Searching crystals of space group P-6m2 for a chosen maximum zone-centre phonon frequency without LO shift

Our task is to find a crystal. It should have a maximum zone-centre phonon frequency without LO shift of 272.1 cm⁻¹, within 10.0 cm⁻¹. The candidates are 10 crystals of space group P-6m2, and we calculate them one by one with PET-OMat-S in UPET.

Before starting, look at the mean atomic mass. The table gives it for all candidates.

```
candidate   mean atomic mass (u)
Rb4CuSbBr3                 85.21
RhMo3                      97.69
CaLiAs                     40.65
Y2GaP3                     56.74
MnFe2Co                    56.39
AgPd2Sn                   109.86
Zn2TeSe                    84.33
Ni2AsI                     79.80
RuMo2N3                    55.83
LiCe2ZnIn2                 97.03
```

Earlier results for crystals of space group P-6m2 show a trend. Those with a higher mean atomic mass mostly have a lower maximum zone-centre phonon frequency without LO shift. We use this to guide our choice.

1. Our first choice is Zn2TeSe. For it we obtain 161.3 cm⁻¹.
2. This result is too low. So we pick a crystal with a lower mean atomic mass. We choose MnFe2Co, whose mean atomic mass is 56.39 u. It gives 278.1 cm⁻¹.

This crystal fits. The search is over.